The question here is at which biaxial strain in the (100) plane the minimum optical phonon frequency of Hg2SeS (P-4m2) reaches 19.72 cm⁻¹, within 0.40 cm⁻¹, and we answer it with LDA calculations in GPAW 26.7.0. Because runs can only be done at -3.6, -2.4, -1.2 and 0 %, the question has to be settled at one of these settings.

The search begins at 0 %, where the value is 21.76 cm⁻¹. Since the extreme setting we began with gave a value that was too high, the search could only proceed in one direction. Running −1.2 % next gave 19.82 cm⁻¹. This meets the tolerance, and the search is finished.